## Searching crystals of three elements for a given Young's modulus

Problem: which of the 11 crystals of three elements has a Young's modulus of 103.40 GPa, to within 10.00 GPa? The Young's modulus is calculated with PET-OMat-S in UPET 0.3.1, one candidate at a time. For reference, earlier calculations provide the volume per atom of every candidate:

| candidate | structure | volume per atom (Å³) |
|---|---|---|
| VIr6Re | P-6m2 | 14.289 |
| NiAgIr2 | P3m1 | 14.463 |
| NiPdGe | Pmn2_1 | 13.837 |
| Ca4P2O | I4/mmm | 21.954 |
| Al2NiPt5 | I4/mmm | 14.507 |
| Ta3Si4Ge2 | C222 | 15.284 |
| BeGeAs2 | I-42d | 20.322 |
| GaIn3Br3 | Pm-3m | 30.776 |
| TaNb2Ru9 | Cmmm | 14.821 |
| Ga5As4N | Imm2 | 20.886 |
| CdCuSe2 | R3m | 24.855 |

Earlier results for crystals of three elements show that those with a larger volume per atom mostly have a lower Young's modulus. This guides the choice. The first candidate is CdCuSe2. Its Young's modulus comes out at 29.72 GPa. Below target, so the next candidate has a smaller volume per atom. This is Ca4P2O, at 21.954 Å³, giving 107.47 GPa. The result agrees with the target of 103.40 GPa within the tolerance, so this is the crystal sought.